The task is to find, among 9 films with (11-20) faces, a crystal whose electron affinity is 3.527 eV. A deviation of 0.090 eV is allowed. The calculations use PBE in SIESTA 5.4.2, one crystal after another. The crystal structures were relaxed beforehand with LDA. We already know the band gap of every candidate from earlier calculations. The values are as follows.

```
candidate,crystal structure,film,band gap (eV)
ScZnAlO4(11-20),R3m,8.0 Å,3.4
Y3C2Br(11-20),P-3m1,7.2 Å,0.6
ZnCdSe2(11-20),P3m1,8.1 Å,2.1
Ga2AsP(11-20),R3m,5.8 Å,0.2
Zr2SN2(11-20),P6_3/mmc,7.1 Å,1.7
MgSnN2(11-20),R3m,8.4 Å,0.2
ZrHfNi2Sn2(11-20),R3m,4.2 Å,0.3
InGaZnO4(11-20),R3m,6.6 Å,1.8
Si2Ge5C(11-20),P3m1,9.4 Å,0.2
```

To choose, we look at earlier results for films with (11-20) faces. There, a smaller electron affinity mostly goes with a larger band gap.

The first candidate is Y3C2Br(11-20). Its electron affinity comes out as 1.399 eV. The value is below the target. The next candidate should have a smaller band gap. We take Ga2AsP(11-20), whose band gap is 0.2 eV. The result is 4.813 eV. A straight line through the last two results puts the target at a band gap of about 0.4 eV. Of the crystals left, ZrHfNi2Sn2(11-20) comes nearest, with 0.3 eV. It gives 3.521 eV. The search ends here, since this crystal is the one we looked for.